The question was at which pressure the lattice parameter c of H2SeC4N (P2_1/c) would be 6.93 Å, with a tolerance of 0.02 Å. It was answered by runs with rVV10 in the unnamed code. Only the settings 0, 0.5, 1 and 1.5 GPa were open to calculation.

A first calculation at 1 GPa yielded 6.98 Å.

It was known that pressure usually shortens the lattice parameters. As the value was too high, 1.5 GPa was chosen next, and it gave 6.90 Å.

No setting met the tolerance. The target of 6.93 Å fell between the results for the neighbouring settings 1 GPa and 1.5 GPa, yet both missed it. 1.5 GPa came closest, at 6.90 Å. Linear interpolation between the two placed the target at about 1.31 GPa.